### Finding the biaxial strain in the (111) plane at which NaF (rock salt) reaches a chosen density

Calculations with PBE in CP2K 2026.2 are used to find out which biaxial strain in the (111) plane brings the density of NaF (rock salt) to 2.648 g/cm³, to within 0.007 g/cm³. No settings other than -2, -1, 0, +1 and +2 % can be used in the calculations.

A first run is made at -2 %, and it gives 2.753 g/cm³. The current result is too high. From physics it is known that stretching a crystal usually lowers its density. Following this, the next run used -1 % and gave 2.715 g/cm³.

From the last two runs, a straight line would reach the target near +0.8 %. Since the nearest available setting is +1 %, the next run uses it and gives 2.644 g/cm³. This result is close enough to the target of 2.648 g/cm³, and the search stops after three runs.